# Which of the crystals of space group Pm-3m has the wanted elastic constant C44

This entry searches 11 crystals of space group Pm-3m for one whose elastic constant C44 is 72.82 GPa to within 3.00 GPa. Candidates are calculated one after another with PBE, using VASP 6.6.1.

The following table gives, for each candidate, the volume per atom obtained in earlier calculations.

| candidate | volume per atom (Å³) |
|---|---|
| PdCu3N | 11.8 |
| Y4PS3 | 21.5 |
| Na3TlTe3 | 35.9 |
| Ca3SnS | 30.0 |
| Sc3PbC | 19.0 |
| Ca3SiS | 28.7 |
| La3AlGe | 37.5 |
| Ca3GeS | 29.1 |
| La3InB | 30.4 |
| GaIn3Br3 | 31.4 |
| Nb4CN3 | 10.9 |

Earlier results for crystals of space group Pm-3m point to a tendency for the elastic constant C44 to be lower when the volume per atom is larger, and the search makes use of this. The calculation for La3InB, the first candidate, yields an elastic constant C44 of 24.12 GPa. The value is too low, which points to a smaller volume per atom. The next choice, Sc3PbC at 19.0 Å³, yields 71.66 GPa. With this the result falls inside the tolerance, which identifies the crystal that was looked for.